### Finding the biaxial strain in the (001) plane that gives ZnS (zinc blende) the phonon-limited hole mobility at 300 K normal to the strained plane we want

For ZnS (zinc blende), we look for the biaxial strain in the (001) plane that brings the phonon-limited hole mobility at 300 K normal to the strained plane to 76 cm²/(V s), within 2 cm²/(V s). Each run uses PBEsol in Quantum ESPRESSO 7.5. For the mobility, the bands were fitted to HSE06 in VASP, and the electron–phonon couplings come from a GGA in Quantum ESPRESSO. The settings we can actually compute are 0, +0.8, +1.6 and +2.4 %, and that is the full list.

At 0 %, our first calculation gives 48 cm²/(V s).

Starting at an end of the range, we get a value that is too low. That leaves one direction to search in. +1.6 % comes next and gives 77 cm²/(V s). We are within the tolerance now, so we can stop. In total it takes two runs.